Which of 8 single layers that contain nitrogen has an in-plane Young's modulus of 233.20 N/m, within 4.00 N/m? The in-plane Young's modulus is calculated with PET-MAD-S 1.6 in UPET 0.3.1, one candidate at a time. For each candidate, the mean nearest-neighbour distance is already known from previous calculations:

```
candidate	mean nearest-neighbour distance (Å)
B4P3N	1.642
B2PN	1.556
Sn4BrN4Cl3	2.281
Si4BrN4Cl3	1.991
B4PN3	1.515
Hf4BrN4Cl3	2.294
Zr4BrN4Cl3	2.314
Ti4BrN4Cl3	2.162
```

To choose among the candidates, we use what earlier results for single layers that contain nitrogen show: a larger mean nearest-neighbour distance mostly comes with a lower in-plane Young's modulus. First calculated is Ti4BrN4Cl3, and the result is 141.86 N/m. Because this is too low, we try B4PN3, which has a smaller mean nearest-neighbour distance (1.515 Å), and obtain 233.80 N/m. With this result the search is complete, and this is the crystal that was looked for.